The target is a Young's modulus of 251.99 GPa, within 20.00 GPa, among 11 crystals of three elements. We evaluate the candidates singly with HISS in the unnamed code. Each candidate already has a calculated volume per atom, shown in the table.

| candidate | volume per atom (Å³) |
|---|---|
| Y2C3N6 (C2/m) | 12.61 |
| Mg2Sc6C (Fm-3m) | 21.90 |
| TaV3C4 (Pm-3m) | 9.26 |
| Mg2Sc6O (Fm-3m) | 21.02 |
| BaMgSi3 (I-4m2) | 22.15 |
| HfSnO4 (Cmmm) | 12.15 |
| BaMgAl3 (I-4m2) | 24.98 |
| In3BN4 (P-43m) | 12.14 |
| Y3GaO (Pm-3m) | 20.53 |
| TiAlPt2 (P4/mmm) | 14.52 |
| HfTi2C3 (Immm) | 10.78 |

The search draws on earlier results for crystals of three elements, in which the Young's modulus is mostly lower where the volume per atom is larger.

1. We begin with Y3GaO, which gives 133.08 GPa.
2. The result falls short of the target. We therefore pick TiAlPt2, whose volume per atom is smaller at 14.52 Å³, and obtain 260.94 GPa.

This crystal is the one the search looks for, so it ends here.